**Band gap of KLaSn2O6 (P4/mmm) as a function of biaxial strain in the (110) plane**

This experiment determines, with HSE06@PBE in GPAW, the biaxial strain in the (110) plane at which KLaSn2O6 (P4/mmm) has a band gap within 0.020 eV of 3.352 eV. Before these calculations, all structures were relaxed with LDA. Calculations can be carried out at the following settings only: 0, +0.5, +1 and +1.5 %.

The first run is made at 0 % and gives 3.560 eV.

The first run used an end setting of the range and its result was too high, so only settings on one side remain. The next is +1 %, which gives 3.354 eV.

The result agrees with the target of 3.352 eV to within the tolerance, so the search is complete after two runs.